This memo describes a search among 16 crystals of space group P3m1 for one with a minimum direct gap of 4.985 eV, within 0.200 eV. Candidates are calculated one by one with SCAN in VASP. The geometries were taken from an earlier relaxation with r2SCAN. The mean atomic masses of the candidates are known beforehand and are tabulated below.

```
candidate,mean atomic mass (u)
B3AsP2,28.2
AlGa5As2P4,54.1
ZrHfSiO6,43.8
Zn2CdTe3,104.3
ZrHfSnO6,53.8
ZrHfGeO6,48.7
Zn2HgS3,71.3
ZrSi2GeO8,29.0
AlIn5N6,57.1
Zn3Hg3Se2S4,90.3
LaYO3,55.2
Mg3Te2Se,67.8
Zn2CdSe3,80.0
Al2GaSb3,81.5
Mg3Zn3Se2S4,46.3
TiSi2GeO8,25.4
```

Previous results for crystals of space group P3m1 suggest that a higher mean atomic mass is mostly accompanied by a smaller minimum direct gap. The next candidate is chosen on this basis.

The search begins with Mg3Te2Se. Its minimum direct gap is calculated as 2.421 eV. Since the result falls short of the target, the next candidate should have a lower mean atomic mass. This is B3AsP2 (28.2 u), which gives 2.996 eV. To raise the result, the next crystal has a lower mean atomic mass: TiSi2GeO8, at 25.4 u. Its calculation gives 5.054 eV. This is the crystal that was sought, and the search ends.